Goal: a formation energy of -0.4987 eV/atom, within 0.0400 eV/atom, among 9 crystals that contain cadmium. Candidates are run singly with SevenNet-l3i5 in SevenNet. The table lists the volume per atom of every candidate, taken from earlier calculations.

```
candidate,volume per atom (Å³)
CdHg4Te5 (Imm2),36.8
Cd2HgSe2S (I-4m2),29.0
CdPbTe2 (R3m),41.9
Zn2CdHgS4 (P3m1),23.4
ZnCd5Se5S (Pm),28.1
CdNi2Ru (Heusler),13.8
Lu2CdSiO6 (R-3),11.9
MgCd2Hg3Se6 (P3m1),29.9
MgZn4Cd3O8 (R-3m),11.5
```

Earlier results for crystals that contain cadmium mostly pair a larger volume per atom with a higher formation energy. The next candidate is chosen on that basis.

Candidate one, MgZn4Cd3O8, yields -1.3141 eV/atom. To raise the value, Zn2CdHgS4 (volume per atom 23.4 Å³, so larger) is tried: -0.5653 eV/atom. A straight line through the last two results puts the target at a volume per atom of about 24.5 Å³. Closest among those left is ZnCd5Se5S (28.1 Å³), which gives -0.6329 eV/atom. The result for ZnCd5Se5S moved away from the target, against the rule of thumb. Volume per atom is not the only factor. MgCd2Hg3Se6 follows, chosen for its larger volume per atom of 29.9 Å³. Result: -0.5133 eV/atom. That meets the target within the tolerance. This crystal is the one sought, and the search ends here.